Biaxial strain in the (001) plane as a means of setting the density of ZrHfNb2O8 (Pmm2)

Using SIESTA 5.4.2 at the PW91 level, we search for the biaxial strain in the (001) plane at which the density of ZrHfNb2O8 (Pmm2) equals 7.167 g/cm³ within 0.010 g/cm³. Calculations could be carried out only at -1, -0.5, 0, +0.5 and +1 %.

The search starts at 0 % and returns 7.277 g/cm³.

The current value is too high. As stretching a crystal usually lowers its density, the appropriate next setting is +0.5 %, for which the calculation returned 7.223 g/cm³.

From a linear estimate through the last two points, the target is expected near +1.02 %. We therefore run at +1 %, the closest available setting, and obtain 7.172 g/cm³.

This value lies within the tolerance, and the search therefore ends after three runs.